Search over strain along [100] under uniaxial stress for a target mean nearest-neighbour distance in HfSiC2 (P-4m2)

Calculations with LDA in SIESTA 5.4.2 were run to find the strain along [100] under uniaxial stress that brings the mean nearest-neighbour distance of HfSiC2 (P-4m2) to 1.9750 Å, within 0.0009 Å. Runs are restricted to -3, -2, -1 and 0 %, and no intermediate settings can be computed.

The first run, at -3 %, gives 1.9636 Å. It is known that stretching a crystal usually moves its atoms apart. As the current value is too low, the next setting is -2 %, and it gives 1.9694 Å. Drawing a straight line through the last two results puts the target near -1.0 %, so the next run is at -1 %. It gives 1.9752 Å. The target of 1.9750 Å is met within the tolerance, and no further runs are needed.

Below, the runs appear in the sequence in which they were carried out.

```
strain (%)  mean nearest-neighbour distance (Å)
-3                                       1.9636
-2                                       1.9694
-1                                       1.9752
```